For Al3InP4 (P3m1), we look for the biaxial strain in the (11-20) plane that gives a mean nearest-neighbour distance of 2.433 Å within 0.002 Å, using PBE calculations in GPAW 26.7.0. We restrict the calculations to the settings 0, +1, +2 and +3 %, since the setup admits no others.

Starting at 0 %, we find 2.406 Å. So far the value is too low. We know that stretching a crystal usually moves its atoms apart. The next run therefore uses +1 % and returns 2.420 Å. A straight line through the two latest runs points to about +1.9 %. The closest available setting, +2 %, returns 2.433 Å. This is close enough to the target of 2.433 Å, and the protocol ends after three runs.

Below we list the runs described so far, one row per run, in order of execution.

| strain (%) | mean nearest-neighbour distance (Å) |
|---|---|
| 0 | 2.406 |
| 1 | 2.420 |
| 2 | 2.433 |